Which of the crystals that contain vanadium has the desired transverse speed of sound?

The question is which of 9 crystals that contain vanadium has a transverse speed of sound of 2.6 km/s, within 0.1 km/s. The transverse speed of sound was calculated for one candidate at a time, with LDA in the unnamed plane-wave code. For each candidate, the volume per atom from earlier calculations is as follows.

| candidate | volume per atom (Å³) |
|---|---|
| YScV2O8 (I-4) | 10.61 |
| Ta2VN3 (R32) | 9.75 |
| V2Cd2O7 (C2/m) | 13.39 |
| VB (rock salt) | 9.32 |
| V4N3O (Pm-3m) | 8.32 |
| V2Mn2O7 (C2/m) | 11.53 |
| VPt3 (Cu3Au type) | 14.19 |
| VN (rock salt) | 8.25 |
| V4FeCuO12 (P-1) | 11.91 |

Earlier results for crystals that contain vanadium show that those with a larger volume per atom mostly have a lower transverse speed of sound, and this is used to guide the choice of candidates.

Starting with V4N3O, the result is 4.5 km/s. The value is too high. Moving to a larger volume per atom, the next candidate was V4FeCuO12, with 11.91 Å³, and it gave 2.6 km/s. The result agrees with 2.6 km/s, which identifies this crystal as the one sought.